# Adjusting the pressure to obtain a chosen minimum direct gap for AlB3N4 (Imm2)

At which pressure does the minimum direct gap of AlB3N4 (Imm2) come to 2.65 eV, within 0.01 eV? This is determined here by calculations with LDA, carried out in Quantum ESPRESSO. Before these calculations, all structures were relaxed with r2SCAN+D3(BJ). Runs can be performed at 0, 1.5, 3 and 4.5 GPa, and at no settings in between.

A first calculation at 0 GPa returns 2.72 eV. The opening run sat at one end of the available settings, and the value it produced was too high. The remaining candidates all lie on one side, so 3 GPa comes next. Its result is 2.58 eV. From the last two runs, a linear estimate puts the target at about 1.5 GPa. The closest setting available is 1.5 GPa, and there the result is 2.66 eV. That value is close enough to the target of 2.65 eV, and no further runs are needed.